Question: at which pressure does the maximum zone-centre phonon frequency without LO shift of Si (Ia-3) reach 457.73 cm⁻¹, within 3.00 cm⁻¹? We answer this with PET-MAD-S 1.6 calculations in UPET. Runs are only possible at 0, 1.5, 3 and 4.5 GPa.

We start at 0 GPa. The result is 453.09 cm⁻¹.

Run one sat at the edge of the available settings. The value it gave was too low. So the search can only move one way from here. Next up is 1.5 GPa, which gives 465.86 cm⁻¹.

0 GPa and 1.5 GPa are neighbours among the available settings. Their results bracket the target of 457.73 cm⁻¹. Neither result is close enough. The better of the two is 0 GPa, which gives 453.09 cm⁻¹. On a straight line between them, the target would sit at about 0.5 GPa.